Question: at which biaxial strain in the (001) plane does the volume per atom of ZrTiO4 (Pmma) reach 12.441 Å³, within 0.020 Å³? Calculations with PBEsol in VASP 6.6.1 are used to answer it. Runs are available only at -4.5, -3, -1.5 and 0 %.

At 0 %, the starting point, the result is 12.772 Å³. Current result: too high. It is known that stretching a crystal usually gives it more volume. That points to -3 %, which gives 12.534 Å³.

Drawing a straight line through the last two results puts the target near -4.2 %. At -4.5 %, the nearest setting available, the result is 12.428 Å³. This lies within tolerance of the target of 12.441 Å³, and the search ends after three runs.